## Searching sheets that contain tungsten for a target in-plane Young's modulus

Calculations with PBE in CP2K 2026.2 are run on one candidate at a time to find which of 8 sheets that contain tungsten has an in-plane Young's modulus of 123 N/m, within 2 N/m. Earlier calculations give the mean nearest-neighbour distance of each candidate, and these values are listed in the following table.

| candidate | mean nearest-neighbour distance (Å) |
|---|---|
| WMoTe3S | 2.579 |
| W3Te2Se4 | 2.598 |
| W2Se3S | 2.482 |
| WTe2 | 2.755 |
| WSe2 | 2.551 |
| WMoTe4 | 2.753 |
| W2SeS3 | 2.436 |
| WO2 | 2.043 |

In earlier results for sheets that contain tungsten, a lower in-plane Young's modulus mostly appears together with a larger mean nearest-neighbour distance, and the search used this relation to decide which candidates to calculate. The search begins with WSe2, and the calculation gives 116 N/m. Since the value lies below the target, the search moves to a smaller mean nearest-neighbour distance and takes W2Se3S (2.482 Å), which yields 123 N/m. This crystal is the one that was looked for, and the search stopped here.